The task is to find the share of In replaced by Al that gives GaIn3P4 (Pm) a lattice parameter b of 3.9955 Å, to within 0.0100 Å. The runs use PET-MAD-S 1.6 in UPET. Calculations are available only at the following settings: 0, 33.3, 66.7 and 100 %.

The first run, at 66.7 %, gives 3.9321 Å. The value is below the target, but the direction is not yet known, so we try 0 %. This gives 4.0809 Å. The linear estimate from the last two runs is about 38 %. We take 33.3 %, the nearest setting available, and obtain 3.9991 Å. The result is close enough to the target of 3.9955 Å, and the search stops here.